The question addressed was at which pressure the density of ScInO3 (R32) attains 5.83 g/cm³, within 0.01 g/cm³. It was answered by PBEsol calculations performed with VASP. No runs can be carried out except at 0, 2, 4, 6 and 8 GPa.

A first calculation was made at 0 GPa, yielding 5.65 g/cm³.

So far the result is too low. It is known that pressure raises the density. Accordingly, 2 GPa is chosen as the next setting, and 5.71 g/cm³ is obtained.

A linear estimate from the two most recent runs gives about 6.0 GPa. Since 6 GPa is the nearest available setting, it was used. The result was 5.83 g/cm³.

The tolerance is met, and the search is concluded with three runs in total.